### Tuning the density of HfNbN2 (P-6m2) through the share of Hf replaced by Zr

The density of HfNbN2 (P-6m2) should come to 7.7 g/cm³, within 0.2 g/cm³. I searched for the share of Hf replaced by Zr that does this, using r2SCAN in the unnamed code. Keep in mind that the settings are limited to 0, 25, 50, 75 and 100 %.

First I tried 0 %. The result was 11.2 g/cm³. My first run was at an end of the range. The value came out too high. That leaves settings on one side only, so I moved to 50 %. It gives 9.5 g/cm³. Still short of the target, though the direction was right. I tried 75 % next. The result was 8.6 g/cm³. A linear estimate from the last two runs puts the target near 100 %. I used 100 %, the closest setting available. The result was 7.8 g/cm³. This lies within the tolerance of the target. The search took four runs.